**Crystals of space group I-42m screened for a prescribed minimum direct gap**

The aim is to identify which of 15 crystals of space group I-42m has a minimum direct gap of 0.59 eV within 0.10 eV. Candidates are calculated one after another with PBEsol in Quantum ESPRESSO.

Earlier calculations provide the volume per atom for each candidate. These values are collected below.

| candidate | volume per atom (Å³) |
|---|---|
| Li3BiO4 | 11.90 |
| Si7C | 17.03 |
| Na2SrPbS4 | 25.45 |
| ZnCu2SiTe4 | 26.13 |
| Zr3TiO8 | 10.91 |
| BaHfGa2O6 | 11.45 |
| KScHf2O6 | 12.44 |
| Ga3InP4 | 21.28 |
| KScTi2O6 | 10.83 |
| Cu2HgI4 | 31.60 |
| BeCd3O4 | 13.11 |
| CaCu2SiTe4 | 28.87 |
| KScZr2O6 | 12.68 |
| AlGa3P4 | 20.18 |
| Ba6SiGeO10 | 16.73 |

In earlier results for crystals of space group I-42m, the minimum direct gap is mostly smaller when the volume per atom is larger. The selection of candidates is based on this.

The search starts with KScZr2O6, which gives 3.25 eV.

A larger volume per atom is sought in the next candidate because the last result lies above the target. This leads to CaCu2SiTe4, with 28.87 Å³, which gives 1.17 eV.

The last result exceeds the target. A candidate with a larger volume per atom is therefore calculated: Cu2HgI4 (31.60 Å³), which yields 0.56 eV.

The target is thereby met within the tolerance, and this crystal is taken as the one looked for.